Suppose we want the lattice parameter b of LiInO (C2/m) to be 7.03 Å, give or take 0.01 Å. What pressure is needed? Calculations with PET-OMat-S, using UPET 0.3.1, will tell us. Each calculation has to use one of the settings listed here: 0, 2, 4 and 8 GPa.

Starting at 8 GPa, we obtain 6.95 Å. At the moment the value is too low. It helps to recall that pressure usually shortens the lattice parameters. Following this, we choose 4 GPa, and the result is 7.04 Å.

This is near enough to 7.03 Å, so we stop after two runs. An interpolation between the runs suggests that exactly 7.03 Å lies at about 4.44 GPa.